Finding the biaxial strain in the (110) plane that gives GaNi (CsCl type) a chosen density

We look for the biaxial strain in the (110) plane at which the density of GaNi (CsCl type) reaches 9.537 g/cm³, within 0.010 g/cm³, using LDA in GPAW. Any run has to use one of -3, -2, -1 and 0 %.

Starting at 0 %, the calculation yields 9.238 g/cm³. It is known that stretching a crystal usually lowers its density. As the current value is too low, the search moves to −2 % and obtains 9.432 g/cm³. Next, a linear estimate: about −3.1 %. The nearest available setting is −3 %, and it gives 9.533 g/cm³. Since this falls within the tolerance, no further run is needed.